Calculations with PBE in SIESTA were used to find the pressure giving ZrRu (CsCl type) a density of 9.236 g/cm³, within 0.030 g/cm³. Runs were possible only at the following settings: 0, 3, 6 and 12 GPa.

The first run, at 0 GPa, gave 9.103 g/cm³.

The next setting, 3 GPa, was chosen on the side indicated by the fact that pressure raises the density, as the value so far was too low. It gave 9.247 g/cm³.

This was within the tolerance, and the search ended after two runs.